Here the question is at what pressure the volume per atom of GeSn2N4 (I-42d) comes to 11.924 Å³ within 0.100 Å³, and it is answered by PET-OMat-S calculations run in UPET 0.3.1. Runs are restricted to 0, 4, 8 and 16 GPa.

Starting at 0 GPa, the calculation yields 13.987 Å³. It is known that pressure lowers the volume per atom. With the current value too high, 8 GPa is chosen next and yields 12.440 Å³. Since the previous step helped but fell short, 16 GPa is tried next and gives 11.874 Å³. The result meets the target of 11.924 Å³ within the tolerance, which ends the search.